At what biaxial strain in the (0001) plane does the band gap of CaBe2CS (P3m1) reach 2.60 eV, within 0.01 eV? Calculations with GLLB-SC in GPAW answer this. The structures were relaxed beforehand with PBE. The choice of setting is limited to 0, +1.2, +2.4 and +3.6 %.

We start at 0 % and get 2.44 eV.

The value from the first run is too low. That run used an extreme setting, so every remaining setting lies on one side. We try +1.2 % next and get 2.52 eV.

The linear estimate from the last two runs is about +2.4 %. We take +2.4 %, the nearest available, and obtain 2.60 eV.

This is within the tolerance. The search ends.